**Which pressure puts the density of AlCo (CsCl type) where I want it**

Target for AlCo (CsCl type): a density of 6.374 g/cm³, within 0.010 g/cm³. I change the pressure and calculate each setting with r2SCAN in GPAW 26.7.0. The settings open to me are 0, 2.5, 5 and 10 GPa, and nothing else.

Run 1 at 10 GPa: 6.594 g/cm³. Result is too high. From physics, pressure raises the density. Next I ran 5 GPa, and it gave 6.454 g/cm³.

The last two runs, joined by a straight line, point to about 2.1 GPa. The closest I can take is 2.5 GPa, which gives 6.380 g/cm³. That matches 6.374 g/cm³ within tolerance. Done.